The aim here is to find the pressure at which the Drude plasma energy of Nb (bcc) reaches 9.69 eV, to within 0.03 eV. This was done with calculations using WC in FLEUR. Before these calculations, the structures were relaxed using a different method, PBEsol. For this part of the report, the only settings that could be modelled were 0, 3, 6 and 12 GPa.

A first run was made at 0 GPa, and the result is 9.39 eV. The first run used the setting at one end of the available range, and the value it gave was too low. This meant that only the settings on one side of it were left to try, so the next run used 3 GPa, which gave 9.53 eV.

The last two runs, joined by a straight line, point to about 6.4 GPa. At 6 GPa, the closest setting to that, the value is 9.67 eV. This is close enough to 9.69 eV to meet the tolerance, and so the search ended.

A summary of each run, in the sequence in which they were made, is given in the table below.

```
pressure (GPa)  Drude plasma energy (eV)
0                                   9.39
3                                   9.53
6                                   9.67
```